**Finding the biaxial strain in the (001) plane for a target density in ZnCu7 (P2/m)**

This search concerns ZnCu7 (P2/m) and its density. The target is 8.73 g/cm³, with a tolerance of 0.01 g/cm³. The setting to vary is the biaxial strain in the (001) plane, and the runs use PBE in VASP. The only settings that can be computed are -0.8, 0, +0.8 and +1.6 %.

The first setting tried is 0 %. The calculation gives 8.64 g/cm³. At this point the value is too low. The relevant fact is that stretching a crystal usually lowers its density. This points to −0.8 % as the next setting. The run gives 8.73 g/cm³. That meets the target of 8.73 g/cm³. No further runs are needed.